# Screening of crystals that contain gallium for a target density

To identify a crystal with a density of 4.2 g/cm³ (tolerance 0.1 g/cm³) among 11 crystals that contain gallium, r2SCAN calculations were run in VASP 6.6.1 for one candidate at a time. The following table gives the mean atomic mass of each candidate, which was available beforehand.

```
candidate,structure,mean atomic mass (u)
YAl2Ga3N6,P-4m2,36.34
GaIn3Sb4,R3m,112.65
BeGa2P2S,P-6m2,40.41
AlGaInAsP2,Cm,58.07
Hf2NbGaO8,I-4,53.97
Ga6Sb3AsP2,Pm,76.71
GaB2SbP2,P3m1,45.84
Al2Ga2Sb3P,Amm2,73.71
Ga3InSb2As2,Amm2,89.67
GaBP2,P-4m2,35.62
Ga6Sb3As2P,P31m,80.37
```

Earlier results for crystals that contain gallium showed that those with a higher mean atomic mass mostly had a higher density. This guided the choice of candidates. The first candidate was Ga3InSb2As2, for which the density came out as 5.5 g/cm³. The next candidate, Al2Ga2Sb3P, was chosen for its lower mean atomic mass of 73.71 u, because the previous value was too high. It gave 4.6 g/cm³. According to a linear estimate, the target corresponded to a mean atomic mass of about 66.62 u. The next candidate was AlGaInAsP2 (58.07 u), which gave 4.2 g/cm³. This value agreed with the target of 4.2 g/cm³ within the tolerance, and the crystal was taken as the one sought.